**Finding the strain along [0001] under uniaxial stress at which Al4InP5 (R3m) reaches a target volume per atom**

This search varies the strain along [0001] under uniaxial stress for Al4InP5 (R3m) until its volume per atom comes within 0.01 Å³ of 21.94 Å³. Each run uses PET-OMat-S in UPET. Runs are possible only at -0.5, 0, +0.5 and +1 %.

At 0 %, the first result is 21.90 Å³. With the value too low, the search turns to +1 %, because stretching a crystal usually gives it more volume. The run gives 22.03 Å³. By a straight line through the two latest runs, the target falls at about +0.31 %. The closest setting, +0.5 %, yields 21.96 Å³. The search ends without a match. The target of 21.94 Å³ lies between the results for 0 % and +0.5 %, two neighbouring settings, yet both miss by more than the tolerance. +0.5 % comes closest and gives 21.96 Å³. Linear interpolation puts the target at about +0.33 %.

In order of execution, the runs are as follows.

| strain (%) | volume per atom (Å³) |
|---|---|
| 0 | 21.90 |
| 1 | 22.03 |
| 0.5 | 21.96 |